Finding the biaxial strain in the (001) plane that gives ThPt2Si2 (P4/nmm) a chosen volume per atom

The question here is which biaxial strain in the (001) plane brings the volume per atom of ThPt2Si2 (P4/nmm) to 17.965 Å³, with a tolerance of 0.010 Å³. The runs were done with CHGNet 0.3.0 in the chgnet package. We can run the calculations at -3, -2, -1 and 0 %, and at no other settings.

Starting at 0 %, we get 18.084 Å³. The current result is too high. We know that stretching a crystal usually gives it more volume, so we move to -2 %, and the value there is 17.962 Å³. The result lies within the tolerance, and the search is done after two runs.